For AlP (zinc blende), the aim was to find the pressure at which the minimum direct gap came to 4.095 eV, to within 0.001 eV. This was done by calculations with rSCAN, using VASP 6.6.1. Only the settings 0, 2, 4, 6 and 8 GPa were open to calculation.

A first run was made at 8 GPa. It gave 4.100 eV.

The first run used the extreme setting at one end of the available range, and its value was already too high. Only settings on one side of it could therefore bring the value down, and the next run used 6 GPa, which gave 4.098 eV.

Moving further in the same direction, to 4 GPa, gave 4.095 eV, since the last step had not gone far enough.

With this value inside the tolerance, the search was complete after three runs.